The question addressed is which of 11 crystals that contain silver reaches an effective hole mass of 0.19 mₑ, within 0.03 mₑ. The effective hole mass is obtained candidate by candidate from PBEsol calculations in VASP. For each candidate, the band gap is available from earlier calculations. The values are as follows.

<table>
<tr><th>candidate</th><th>band gap (eV)</th></tr>
<tr><td>Tl2Ag2SnS4 (Ibam)</td><td>0.975</td></tr>
<tr><td>Mg4GaInAg2S8 (Amm2)</td><td>1.839</td></tr>
<tr><td>CuAg2Se2C3SN3 (Cm)</td><td>1.801</td></tr>
<tr><td>Ag2SeC2SN2 (Pm)</td><td>1.912</td></tr>
<tr><td>CsAg2Br3 (Cmcm)</td><td>2.086</td></tr>
<tr><td>YAgTeS (R3m)</td><td>1.037</td></tr>
<tr><td>Al2Ag2SeS3 (C2)</td><td>1.628</td></tr>
<tr><td>AlInAg2Te4 (I-4)</td><td>0.571</td></tr>
<tr><td>Al3InAg4Se8 (C2)</td><td>0.708</td></tr>
<tr><td>Ag4WMoO8 (F-43m)</td><td>1.629</td></tr>
<tr><td>SrAg4Se2I2 (P4/mmm)</td><td>0.905</td></tr>
</table>

The choice of candidates is guided by earlier results for crystals that contain silver, in which a larger band gap mostly accompanies a larger effective hole mass.

For YAgTeS, the first candidate, the effective hole mass comes out as 0.23 mₑ. As the result exceeds the target, the next candidate should have a smaller band gap. Tl2Ag2SnS4, at 0.975 eV, is chosen and yields 0.87 mₑ. With Tl2Ag2SnS4, the result moves in the opposite direction to that suggested by the rule of thumb. The band gap is clearly not all that counts, and the search continues with the remaining candidates. Since the result is too high, the search moves to a smaller band gap. The candidate AlInAg2Te4, whose band gap is 0.571 eV, gives 0.18 mₑ. It is thus the crystal that was sought, and the search ends here.